The aim was to find the biaxial strain in the (100) plane at which Al4CuRu (Cmmm) has a volume per atom of 13.934 Å³, to within 0.020 Å³, using LDA calculations in VASP. The available runs are restricted to -1, 0, +1 and +2 %, and intermediate settings were not computed.

The first run, at −1 %, gives 13.468 Å³.
The value so far is too low, and since stretching a crystal usually gives it more volume, the next run moved to 0 %, which gave 13.614 Å³.
From a straight line through the two latest points, the target should lie at about +2.2 %. The closest setting, +2 %, gives 13.921 Å³.
This lies within the tolerance around the target of 13.934 Å³, so the search ends after three runs.